The search concerns which of 12 crystals that contain indium has a Fermi velocity of 3.783 ×10⁵ m/s to within 0.400 ×10⁵ m/s. Candidates are evaluated one by one using optB88-vdW in VASP 6.6.1. The crystal structures had been relaxed beforehand with PBEsol.

The table below lists the previously known mean atomic mass of each candidate.

| candidate | mean atomic mass (u) |
|---|---|
| InAgPI (R3m) | 95.14 |
| AlInAs2 (Amm2) | 72.91 |
| InCuPd2 (P-6m2) | 97.80 |
| In3Au (I4/mmm) | 135.36 |
| InHg2 (I4/mmm) | 172.00 |
| AlInBi2 (Amm2) | 139.94 |
| In3Cu (C2/m) | 102.00 |
| In3Cu (I4/mmm) | 102.00 |
| AlInP2 (P-6m2) | 50.94 |
| In3Pd (I4/mmm) | 112.72 |
| InCuSO (R3m) | 56.61 |
| In3Cu (Cu3Au type) | 102.00 |

For crystals that contain indium, it is known from earlier results that the Fermi velocity is mostly higher where the mean atomic mass is higher. This relation is applied when candidates are chosen. The first candidate, AlInAs2, yields a Fermi velocity of 6.461 ×10⁵ m/s. A lower mean atomic mass is sought next because the value is too high, and AlInP2, with a mean atomic mass of 50.94 u, gives 3.620 ×10⁵ m/s. This result is within the tolerance, so this crystal was identified as the one sought.